**Finding the biaxial strain in the (111) plane at which GaAs (zinc blende) reaches a target density**

The question addressed here is the biaxial strain in the (111) plane needed for the density of GaAs (zinc blende) to reach 5.136 g/cm³ within 0.020 g/cm³. It is answered by PBE calculations run in GPAW. Calculations are available only at -4.5, -3, -1.5 and 0 %.

At 0 %, the starting point, the value is 5.007 g/cm³.

So far the value is too low. It is known that stretching a crystal usually lowers its density. The next run accordingly used -1.5 % and obtained 5.126 g/cm³.

The value falls within the tolerance, which ends the search after two runs.